The aim is to determine at which pressure the density of Y2MgGeS6 (P-6m2) reaches 3.650 g/cm³, within 0.020 g/cm³. This is addressed with calculations at the PBE level in VASP. Calculations are available only at 0, 2, 4 and 8 GPa.

The search begins at 2 GPa, where the result is 3.377 g/cm³. So far the result is too low. It is known that pressure raises the density. The search therefore moves to 4 GPa, and the result there is 3.472 g/cm³.

A straight line through the two most recent results suggests the target near 7.7 GPa. The closest available setting is at 8 GPa, and there the value is 3.639 g/cm³. This lies within the tolerance, and no further runs are required.